We look for the pressure that brings the mean nearest-neighbour distance of BiSbO4 (I4_1/a) to 2.008 Å, allowing a tolerance of 0.001 Å. The calculations use PET-OMat-S in UPET 0.3.1. Since calculations could be done at 0, 2.5, 5 and 7.5 GPa only, the question must be answered among these values.

We begin at 0 GPa and obtain 2.014 Å. 2.5 GPa is the next choice: the value is too high, and pressure usually brings the atoms closer together. It yields 2.008 Å. Since this is within the tolerance of the target value, the search is complete after two runs.